The band gap of La3YO6 (Pm) is to be brought to 3.699 eV, within 0.010 eV, by choosing the biaxial strain in the (001) plane. Each run is an LDA calculation in CP2K 2026.2. The geometries used here come from relaxations with PBEsol. Restrict the search to -3, -2, -1 and 0 %, since these are the only settings at which runs can be carried out.

Run 1 at -3 %: 3.467 eV. Since the first run was already at an end of the range and came out too low, all remaining settings lie on one side. -2 % is next and gives 3.550 eV. A straight line through the last two runs reaches the target at about -0.2 %. The nearest available setting is 0 %, which gives 3.698 eV. That is close enough to the target, so we stop here.